I went looking among 10 crystals that contain chlorine for one with a maximum zone-centre phonon frequency without LO shift of 257 cm⁻¹ (tolerance 5 cm⁻¹), running VASP 6.6.1 with PBEsol on one candidate after another. Here is the volume per atom for each candidate, taken from earlier calculations:

| candidate | structure | volume per atom (Å³) |
|---|---|---|
| Sr2TlAsCl2 | P-6m2 | 31.084 |
| RbClO3 | R3m | 17.265 |
| K3Sb2Cl9 | P321 | 32.020 |
| Sr3PCl3 | Pm-3m | 30.223 |
| BaICl | P4/nmm | 34.008 |
| Rb2ClF | P4/mmm | 29.800 |
| RbCdCl3 | P6_3mc | 28.283 |
| Cs2NaInCl6 | Fm-3m | 28.901 |
| Rb2InAgCl6 | Fm-3m | 27.351 |
| Mg2AsCl | R3m | 25.945 |

Earlier results for crystals that contain chlorine show that those with a larger volume per atom mostly have a lower maximum zone-centre phonon frequency without LO shift, so I used that to guide my choice. I started with Rb2ClF, whose maximum zone-centre phonon frequency without LO shift came out at 173 cm⁻¹. Too low. Next I took RbCdCl3, whose volume per atom is smaller (28.283 Å³), and got 259 cm⁻¹. That makes this the crystal I was after, matching 257 cm⁻¹ closely enough.